Sought: a crystal, out of 13 crystals that contain niobium, whose volume per atom is within 0.4 Å³ of 13.6 Å³. Method: SevenNet-l3i5. Program: SevenNet. One candidate per run. For all candidates the mean atomic mass is available in advance, as listed below.

```json
[
  {"candidate": "Li2TaNbO6", "structure": "Fm-3m", "mean atomic mass (u)": 38},
  {"candidate": "Ti2Nb3CrN6", "structure": "P3m1", "mean atomic mass (u)": 43},
  {"candidate": "K2Nb2Se3O3", "structure": "R3m", "mean atomic mass (u)": 55},
  {"candidate": "ZrHfNb2O8", "structure": "P422", "mean atomic mass (u)": 49},
  {"candidate": "Ba2NbFeO6", "structure": "Fm-3m", "mean atomic mass (u)": 52},
  {"candidate": "Li2NbVO6", "structure": "R-3", "mean atomic mass (u)": 25},
  {"candidate": "Sr2NbBiO6", "structure": "P4/mmm", "mean atomic mass (u)": 57},
  {"candidate": "TiTa2NbCo8", "structure": "P3m1", "mean atomic mass (u)": 81},
  {"candidate": "Cs4NbTlBr12", "structure": "R-3m", "mean atomic mass (u)": 99},
  {"candidate": "KNbO3", "structure": "R-3", "mean atomic mass (u)": 36},
  {"candidate": "Ba2YNbO6", "structure": "P4/mmm", "mean atomic mass (u)": 55},
  {"candidate": "TaNbN", "structure": "P3m1", "mean atomic mass (u)": 96},
  {"candidate": "NbMoSi3C5", "structure": "P3m1", "mean atomic mass (u)": 33}
]
```

For crystals that contain niobium, earlier results indicate that the volume per atom is mostly larger when the mean atomic mass is higher. This is used to select candidates.

TiTa2NbCo8 is taken first. Result: 12.6 Å³. This is too low, so a crystal with a higher mean atomic mass is next: TaNbN, with a mean atomic mass of 96 u. It gives 13.7 Å³. With a deviation from 13.6 Å³ inside the tolerance, this crystal is the one sought.